Candidates: 15 films with (001) faces. Target electron affinity: 4.81 eV, within 0.10 eV. Method: PBEsol in GPAW, one candidate at a time.

The table lists the mean nearest-neighbour distance for each candidate. The values come from earlier calculations.

```
candidate,crystal structure,film,mean nearest-neighbour distance (Å)
TaAlO4(001),P2/c,9.8 Å,1.8699
CsAgCl2(001),Cmcm,8.3 Å,2.7409
OsSe2(001),Pa-3,8.9 Å,2.3911
Na4ZnCdS4(001),I222,10.9 Å,2.5469
HfTiSeO3(001),–,"7 Å, Se at the surface",2.0402
MgSe(001),rock salt,10.9 Å,2.6670
CsBr(001),rock salt,7.2 Å,3.5245
RbHfAgTe3(001),P2_1/m,10.0 Å,2.9065
BiAsO4(001),I4_1/a,5.8 Å,1.8296
LiI(001),rock salt,8.9 Å,2.8869
CaSe(001),rock salt,8.8 Å,2.9011
Na2AgCl3(001),–,"8 Å, Na at the surface",2.7162
BaCl2(001),Pnma,18.7 Å,3.0543
GeTe(001),rock salt,6.4 Å,2.6713
MgTa2O6(001),P4_2/mnm,18.4 Å,1.9405
```

The choice is guided by earlier results for films with (001) faces. There, a larger mean nearest-neighbour distance usually means a smaller electron affinity.

The search starts with OsSe2(001). The result is 4.56 eV.

This undershoots. The search turns to HfTiSeO3(001), whose mean nearest-neighbour distance is smaller at 2.0402 Å. The result is 4.74 eV.

This crystal fits the requirement. No further candidates are needed.